# Determination of the strain along [010] under uniaxial stress that sets the mean nearest-neighbour distance of Pb8Te7Se (C2/m)

This search looks for the strain along [010] under uniaxial stress that gives Pb8Te7Se (C2/m) a mean nearest-neighbour distance of 3.2303 Å, allowing 0.0004 Å. All runs are done in UPET with PET-MAD-S 1.6. The available settings are restricted to -1.6, -0.8, 0, +0.8 and +1.6 %.

A first calculation at 0 % gives 3.2267 Å. With the result too low, the search turns to the side indicated by physics: stretching a crystal usually moves its atoms apart. Accordingly, +1.6 % is run next and returns 3.2301 Å. This is within the tolerance of the target, and the search stops after two runs.